The band gap is to be calculated with PBEsol in VASP 6.6.1, one crystal at a time, until one of 10 crystals that contain zinc is found with a value of 2.48 eV, within 0.10 eV. The structures used here had been relaxed beforehand with a different method, PBE. Known values of the mean atomic mass for the candidates are as follows.

| candidate | mean atomic mass (u) |
|---|---|
| ZnFeO2 (P4/mmm) | 38.3 |
| MgZn7O8 (Pm) | 38.1 |
| MgZn7O8 (R3m) | 38.1 |
| ScZnInO4 (R3m) | 41.3 |
| ZnCu3 (P-6m2) | 64.0 |
| Sc2ZnO4 (spinel) | 31.3 |
| MgZnSe2 (R3m) | 61.9 |
| Ca4ZnO5 (I4/mmm) | 30.6 |
| ZnSnAs2 (P3m1) | 83.5 |
| Mg2ZnCdTe4 (P1) | 92.1 |

The choice of candidates is guided by a trend seen in earlier results for crystals that contain zinc: where the mean atomic mass is higher, the band gap is mostly smaller.

ZnSnAs2 is calculated first, and its band gap is 0.00 eV.

The value is too low. We move to a lower mean atomic mass and take Ca4ZnO5 (30.6 u), which gives 2.44 eV.

This crystal is the one that was looked for, so the search ends here.